A series of PBE calculations in CP2K was undertaken to establish the pressure at which the density of CoSi2 (fluorite) lies within 0.03 g/cm³ of 5.22 g/cm³. The runs are restricted to 0, 3, 6 and 12 GPa, and no other settings are available.

The initial run was made at 0 GPa and produced 4.98 g/cm³. Because pressure raises the density, a value that is too low indicates which side of the range to pursue. The run at 6 GPa was chosen on that basis and yields 5.14 g/cm³. As the last step did not go far enough, though in the right direction, the next setting was 12 GPa. It produced 5.28 g/cm³. Although the target of 5.22 g/cm³ lies between the results of the neighbouring settings 6 GPa and 12 GPa, neither result is within the tolerance, and the search concludes here. The closest is 12 GPa, with 5.28 g/cm³. A linear estimate between the two results puts the target near 9.4 GPa.